We ask at which share of Ga replaced by In the lattice parameter b of AgGaS2 (R-3m) reaches 3.85 Å, within 0.01 Å, and answer with r2SCAN calculations in the unnamed plane-wave code. Runs are available at 0, 33.3, 66.7 and 100 % and at no other setting.

The first run, at 66.7 %, gives 3.78 Å.
Too low so far. Lacking a direction from a single run, we calculate at 0 % and obtain 3.59 Å.
The last two runs define a straight line that hits the target at about 91 %. We calculate at the nearest available setting, 100 %, which gives 3.85 Å.
With this the search reaches 3.85 Å within the tolerance and stops.

The table that follows summarizes the runs above, ordered as we make them.

```
share replaced (%)  b (Å)
66.7                 3.78
0                    3.59
100                  3.85
```